For W3Mo5N8 (P-6m2), the pressure is sought at which the volume per atom comes to 9.90 Å³ (within 0.01 Å³). Calculations with PET-MAD-S 1.6 in UPET 0.3.1 were used for this. Calculations can be carried out at 0, 2, 4 and 8 GPa only.

The initial run was done at 8 GPa and yields 9.77 Å³.
The value so far is too low. Since pressure lowers the volume per atom, the next run uses 2 GPa, which gives 9.97 Å³.
A linear estimate from the last two runs puts the target at about 4.1 GPa. The closest setting available, 4 GPa, was used and gives 9.90 Å³.
With this, the tolerance is satisfied and the search was stopped.